Search over biaxial strain in the (10-10) plane for AlInO3 (P6_3/mmc), target volume per atom 11.083 Å³ within 0.020 Å³, using r2SCAN in the unnamed code. Choice of setting is restricted to -1, 0, +1 and +2 %.

At 0 % the result is 10.867 Å³.

So far the value is too low. It is known that stretching a crystal usually gives it more volume, so the next run uses +2 % and gives 11.094 Å³.

This lies within tolerance. No further runs are needed.

By interpolation between runs, 11.083 Å³ itself lies at about +1.90 %.